Screening of crystals that contain magnesium for a set band gap

The aim is to find, among 10 crystals that contain magnesium, one with a band gap of 1.1 eV, within 0.1 eV. Candidates are calculated one at a time with PBEsol in the unnamed code.

The table below lists the mean nearest-neighbour distance of each candidate, taken from earlier calculations.

```
candidate,structure,mean nearest-neighbour distance (Å)
MgZn7,P-6m2,2.722
Ca2Mg4TeS5,C2/m,2.659
MgHfN2,P3m1,2.073
MgAlSi,P4/nmm,2.627
Mg2Sc6C,Fm-3m,2.455
Mg2Cd2SiSnO8,Imm2,1.905
LiMg2GaS4,I-42m,2.343
MgPb3Te2Se2,R3m,3.004
Y3Mg2Zn,P-3m1,3.151
Mg4TeSe2S,P3m1,2.553
```

For crystals that contain magnesium, earlier results indicate that the band gap is mostly smaller where the mean nearest-neighbour distance is larger, which informs the choice of candidate. MgAlSi is the first candidate. Its band gap is 0.0 eV. Too low. Next comes LiMg2GaS4, whose mean nearest-neighbour distance is smaller at 2.343 Å, and it gives 3.1 eV. Drawing a straight line through the last two results points to a mean nearest-neighbour distance of about 2.526 Å. Mg4TeSe2S, with 2.553 Å, is nearest among those left and gives 1.5 eV. Across three runs, the search did not find the wanted crystal. Going by the results and the guiding rule, its mean nearest-neighbour distance ought to be between 2.553 Å and 2.627 Å. None of the untried candidates is in that range. The closest result came from Mg4TeSe2S, at 1.5 eV.